At which biaxial strain in the (0001) plane does InCuO2 (R-3m) attain a strain normal to the plane of -0.543 %, within 0.100 %? revPBE calculations in SIESTA 5.4.2 address this. Runs are available at -2, -1, +1 and +2 % and at no intermediate values.

Starting from -1 %, the result is 0.593 %.

Physical reasoning sets the next step: a crystal that is stretched in a plane usually gets thinner across it. As the value is too high, the search continues at +2 % and obtains -1.174 %.

From a straight line through the two latest results, the target lies near +0.9 %. We use +1 %, the closest setting, and obtain -0.592 %.

Since this matches the target of -0.543 % within the tolerance, no further runs are needed.